## Finding a crystal with a given Young's modulus among crystals that contain niobium

Goal: among 10 crystals that contain niobium, a crystal with a Young's modulus of 313.10 GPa (within 10.00 GPa). Each candidate was run singly with PET-MAD-S 1.6 in UPET. For each candidate the formation energy had been calculated before. The table gives these values.

| candidate | structure | formation energy (eV/atom) |
|---|---|---|
| TiNb3N4 | Imm2 | -1.500 |
| Ta3Nb3CN2 | P3 | -0.938 |
| NbVCN | P-6m2 | -0.812 |
| Ti2NbCN2 | Imm2 | -1.492 |
| ZrTa2Nb3N6 | Cm | -1.429 |
| Ti2TaNbN4 | Cmmm | -1.547 |
| Nb2V2CN3 | P3m1 | -0.971 |
| Ti3Nb3Al2C4 | P3m1 | -0.830 |
| NbAlRu2 | P4/mmm | -0.634 |
| Nb6AlGa | P-4m2 | -0.238 |

Guide for the choice: in earlier results for crystals that contain niobium, those with a higher formation energy mostly had a lower Young's modulus.

1. The search began with Nb6AlGa. Result: 138.81 GPa.
2. The last result was below the target. Next was Ti3Nb3Al2C4, chosen for its lower formation energy of -0.830 eV/atom, and it gave 322.10 GPa.

Its result lay within the tolerance, so this was the crystal looked for. The search ended after two runs.